Target for Sr2TaAlO6 (P4/mmm): a volume per atom of 11.874 Å³, within 0.020 Å³. I change the pressure and calculate each setting with PBEsol in VASP 6.6.1. For this, I am restricted to runs at 0, 2, 4, 6 and 8 GPa.

The first run, at 0 GPa, gives 12.007 Å³.

Result is too high. From physics, pressure lowers the volume per atom. Next I ran 2 GPa, and it gave 11.877 Å³.

That matches 11.874 Å³ within tolerance. Done.